Search among films that contain titanium for a target density of states near the Fermi level

This search covers 10 films that contain titanium. The target is a density of states near the Fermi level of 1.59 states/eV per atom, within 0.02 states/eV per atom, calculated with PBEsol in VASP 6.6.1 for one candidate at a time. Values of mean nearest-neighbour distance from prior calculations are available for all candidates:

| candidate | crystal structure | film | mean nearest-neighbour distance (Å) |
|---|---|---|---|
| NaLiTi2O4(010) | C2/m | 7.3 Å | 1.984 |
| HfTiN(010) | Cmmm | 11.2 Å | 2.113 |
| TiMoSi2(100) | Pmn2_1 | 5.9 Å | 2.441 |
| Ti2Ru3O10(001) | – | 8 Å, Ti at the surface | 1.855 |
| TiNbN2(10-10) | P-3m1 | 10.1 Å | 2.095 |
| Ti3O2(10-11) | R-3c | 6.3 Å | 1.984 |
| TiGe2(010) | – | 11 Å, Ge at the surface | 2.594 |
| TiV2W(110) | Heusler | 8.7 Å | 2.545 |
| HfTiNi2Si4(100) | – | 8 Å, Hf at the surface | 2.391 |
| TiN(001) | rock salt | 12.6 Å | 2.057 |

The choice is guided by earlier results for films that contain titanium: in these, a larger mean nearest-neighbour distance mostly accompanies a higher density of states near the Fermi level.

Starting with Ti2Ru3O10(001), the result is 0.51 states/eV per atom. This is too low, so a crystal with a larger mean nearest-neighbour distance is taken next: TiV2W(110), whose mean nearest-neighbour distance is 2.545 Å. It gives 1.60 states/eV per atom. With the target at 1.59 states/eV per atom, this result is close enough, and the search concludes with this crystal.